Finding the thickness of a film with (11-20) faces at which NaLaSeO (R3m) reaches a given minimum direct gap

Which thickness of a film with (11-20) faces gives NaLaSeO (R3m) a minimum direct gap of 2.7 eV, within 0.1 eV? Runs with PBE in VASP 6.6.1 settle the question. Calculations are available only at the following settings: 4, 8, 12 and 16 Å.

The first run, at 8 Å, gives 2.4 eV. The value is too low. With only one run the direction is unknown, so a second run follows at 4 Å, giving 2.7 eV. This is within the tolerance, which ends the search after two runs.